**Screening crystals of space group P-3m1 by minimum direct gap**

The question was which of 12 crystals of space group P-3m1 has a minimum direct gap of 2.1 eV, within 0.1 eV. I calculated the minimum direct gap one candidate at a time with WC in GPAW. For the geometries, I used structures relaxed with PBEsol.

The mean atomic mass was already known for every candidate, as listed below.

| candidate | mean atomic mass (u) |
|---|---|
| Sr2NiPtO6 | 53 |
| Rb2Al2Sb2O7 | 45 |
| AlGaCu2O4 | 36 |
| GaInCu2O4 | 47 |
| Ba3SeS2 | 93 |
| MgBe2N2 | 14 |
| SrZn2P2 | 56 |
| ScInN2 | 47 |
| CaMg2Bi2 | 101 |
| Sr3P2 | 65 |
| CaMg2As2 | 48 |
| CaBe2As2 | 42 |

For crystals of space group P-3m1, previous results suggest that the mean atomic mass and the minimum direct gap mostly move in opposite directions. Candidates with a higher mean atomic mass should therefore have a smaller minimum direct gap, and I chose on that basis.

The first candidate was CaMg2As2, and its minimum direct gap came out as 1.6 eV. That is too low, so the next candidate needed a lower mean atomic mass: AlGaCu2O4, with 36 u. It gave 2.1 eV. That puts it within the tolerance, so I stopped the search with this crystal.